For LaAlO3 (R-3c), the biaxial strain in the (0001) plane was sought at which the calculated minimum direct gap equals 3.386 eV within 0.060 eV. All runs used PBEsol in the unnamed code. Runs are restricted to -4.5, -3, -1.5 and 0 %.

A value of 3.968 eV is obtained in the first run, at 0 %.

At the outermost setting the value already exceeded the target, which leaves settings on one side only. Of these, -1.5 % is run next, with a result of 3.829 eV.

Still short of the target, the search continues further on at -3 %, where the result is 3.564 eV.

Joining the last two runs by a straight line gives an estimate of about -4.0 %, and the closest setting that can be used, -4.5 %, gives 3.269 eV.

For the neighbouring settings -4.5 % and -3 %, the results lie on either side of 3.386 eV, yet neither is close enough. The search therefore ends without a match. The nearest result, 3.269 eV, belongs to -4.5 %, and a linear estimate puts the target at about -3.9 %.

For reference, the runs discussed above are summarized below in chronological order.

```json
[
  {"strain (%)": 0, "minimum direct gap (eV)": 3.968},
  {"strain (%)": -1.5, "minimum direct gap (eV)": 3.829},
  {"strain (%)": -3, "minimum direct gap (eV)": 3.564},
  {"strain (%)": -4.5, "minimum direct gap (eV)": 3.269}
]
```